At which pressure does Ge (diamond) reach an elastic constant C44 of 63.7 GPa, within 0.4 GPa? PBEsol calculations in VASP 6.6.1 answer this. The calculations can be run at 0, 1.5, 3, 4.5 and 6 GPa and at no other setting.

The run at 0 GPa comes out at 59.0 GPa. Since the first run, at an end setting, already gave a value that is too low, only one side is left. Next: 1.5 GPa, giving 61.6 GPa. The last two runs, joined by a straight line, point to about 2.7 GPa. At 3 GPa, the closest available, the result is 63.8 GPa. The result is close enough to 63.7 GPa, so the search is complete after three runs.

The table below gathers these runs in sequence.

```
pressure (GPa)	C44 (GPa)
0	59.0
1.5	61.6
3	63.8
```